Among 10 crystals of space group I4_1/amd, we look for a crystal whose formation energy equals -0.451 eV/atom within 0.090 eV/atom. Each candidate is calculated in turn with PBEsol in ABINIT. The table collects the mean atomic mass of the candidates, which we know before starting.

| candidate | mean atomic mass (u) |
|---|---|
| CaHfN2 | 62 |
| LiInO2 | 38 |
| LiGaO2 | 27 |
| LuVO4 | 48 |
| LiSbS2 | 48 |
| YVO4 | 34 |
| LiAlO2 | 16 |
| ScInN2 | 47 |
| CaZnO2 | 34 |
| LiAu | 102 |

We rely on earlier results for crystals of space group I4_1/amd, in which a higher mean atomic mass mostly accompanies a higher formation energy, to select among the candidates.

A first calculation for ScInN2 gives -0.927 eV/atom. This is too low, so we turn to a crystal with a higher mean atomic mass: CaHfN2, with 62 u, gives -1.664 eV/atom. Contrary to the rule of thumb, CaHfN2 lands further from the target, which shows that mean atomic mass is not all that counts. The search goes on. Since the result is too low, the next candidate has a higher mean atomic mass. For LiAu (102 u), we obtain -0.457 eV/atom. This crystal is the one sought, and the search ends.